Matching a wanted Young's modulus within crystals that contain vanadium

This search looks among 9 crystals that contain vanadium for one whose Young's modulus equals 276 GPa, within 8 GPa. Candidates are calculated one after the other with SevenNet-0 in SevenNet 0.13.0.

For each candidate, the formation energy is already known from previous calculations and is listed below.

```
candidate,structure,formation energy (eV/atom)
VW2N3,P-6m2,-0.522
TaVN2,Amm2,-0.988
VNiSi,half-Heusler,-0.336
Ta2VN3,Amm2,-0.969
NbV5Ni2,P-4m2,-0.127
VCrB2,Cm,-0.752
VSiC2,P3m1,-0.002
VCr2Sn,Heusler,0.101
TiVMoN3,P3m1,-1.012
```

The choice of candidates is guided by earlier results for crystals that contain vanadium: there, a higher formation energy mostly comes with a lower Young's modulus.

The first candidate is TaVN2, with a calculated Young's modulus of 306 GPa. To bring the value down, the next candidate should have a higher formation energy. The choice is VCrB2, at -0.752 eV/atom, which gives 274 GPa. The search is complete after two runs, because this crystal matches the target within the tolerance.